For HfTiV2O8 (Imm2), the biaxial strain in the (001) plane was sought at which the calculated density equals 6.097 g/cm³ within 0.009 g/cm³. All runs used LDA in Quantum ESPRESSO. Runs are restricted to -0.8, 0, +0.8 and +1.6 %.

The first run, at 0 %, gives 6.154 g/cm³. The value obtained so far is too high. Since stretching a crystal usually lowers its density, the next run uses +0.8 %, which gives 6.094 g/cm³.

Since this is within the tolerance, no further runs are needed, and the search is complete after two runs. Exactly 6.097 g/cm³ would correspond to about +0.760 %, as interpolation between the runs shows.